Using GPAW with PBEsol, we search for the strain along [110] under uniaxial stress that gives BN (zinc blende) an isotopically pure lattice thermal conductivity at 300 K of 1690.72 W/(m K), accepting any result within 20.00 W/(m K) of this value. Within the present set of calculations, the setting can take only the values -2.4, -1.2, 0, +1.2 and +2.4 %, and values in between are not accessible.

A first calculation at +1.2 % gives a value of 1747.44 W/(m K). The first value is above the target, and to learn which direction to take, we perform a second run at 0 %, where the result is 1850.96 W/(m K). A straight line through the last two runs reaches the target at about +1.9 %. The nearest available setting is +2.4 %, and there the calculation gives 1623.23 W/(m K). Between the neighbouring settings +1.2 % and +2.4 % the result passes the target of 1690.72 W/(m K), but neither lies within the tolerance, so no setting is found. The nearest is +1.2 %, which gives 1747.44 W/(m K). A linear interpolation between the two results reaches the target at roughly +1.7 %.